The question is at which strain along [1-100] under uniaxial stress the volume per atom of Bi2Te3 (R-3m) reaches 35.131 Å³, within 0.020 Å³. Calculations with r2SCAN+D4 in VASP 6.6.1 are used to answer it. The accessible settings are limited to -3.6, -2.4, -1.2 and 0 %, and the answer is therefore confined to these values.

A first calculation was made at 0 %. It gave 35.267 Å³. The present result is too high, and because stretching a crystal usually gives it more volume, the appropriate side of the range is clear. The next run, at -2.4 %, returned 34.999 Å³. A straight line through the last two runs reaches the target at about -1.2 %. The nearest available setting, -1.2 %, gave 35.141 Å³. The target is thus met within the tolerance, and the search concludes.